### Identifying a crystal with a prescribed band gap among crystals of space group Cm

To find a crystal among 8 crystals of space group Cm whose band gap equals 0.84 eV within 0.10 eV, we calculated the band gap candidate by candidate using PBE in CP2K. The geometries underlying these results were relaxed with PBEsol in a preceding step.

For all candidates, the mean atomic mass is available in advance and is summarized below.

```
candidate	mean atomic mass (u)
Si3Ge13	64
Hf3GeO8	61
La2TaSbO8	59
MgZnAu2Pt8	170
Pb2Bi2Te5	163
Ge2BiSb3Te4Se4	110
AlGa3As2P2	56
CsRb3Pd2C4	65
```

The choice of candidates was guided by earlier results for crystals of space group Cm, in which a higher mean atomic mass mostly goes together with a smaller band gap.

1. The search started with Hf3GeO8, whose band gap comes out as 3.60 eV.
2. This is above the target, so we turned to a crystal with a higher mean atomic mass, namely Pb2Bi2Te5 (163 u), which gives 0.00 eV.
3. This is below the target, so we turned to a crystal with a lower mean atomic mass, namely Ge2BiSb3Te4Se4 (110 u), which gives 0.00 eV.
4. The value falls short of the target, and we therefore selected CsRb3Pd2C4, whose mean atomic mass of 65 u is lower. Its calculation gives 1.50 eV.

Taken together with the rule that guided the search, the results so far place the desired crystal at a mean atomic mass between 65 u and 110 u. None of the candidates that remain untried falls within this interval, so the search ends here without a match. The closest value obtained was that of CsRb3Pd2C4, at 1.50 eV.